This search covers 10 crystals of three elements. The target minimum direct gap is 5.17 eV, within 0.10 eV. Candidates are calculated one after the other with LDA in GPAW. These calculations start from structures relaxed with another method, HSE06. Known mean atomic mass of the candidates:

```
candidate,structure,mean atomic mass (u)
GaBiO3,Cm,65.3
Ga3PN2,Cmc2_1,44.7
KTlO,C2/m,86.5
Ga3SbN2,Cmc2_1,59.8
GaSiO3,P-31m,29.2
Ga3AsN2,Cmc2_1,52.0
Si2N2O,Cmc2_1,20.0
Li3VTe4,P-43m,72.8
CdPb5S6,C2/m,111.7
CdSn5S6,C2/m,74.9
```

Guide for the search: in earlier results for crystals of three elements, the minimum direct gap is mostly smaller where the mean atomic mass is higher.

Run 1 is for Ga3PN2. It gives 1.85 eV. This is too low. The next choice is Si2N2O, whose mean atomic mass is lower, at 20.0 u. It gives 5.17 eV. It matches 5.17 eV within the tolerance. The search ends with this crystal.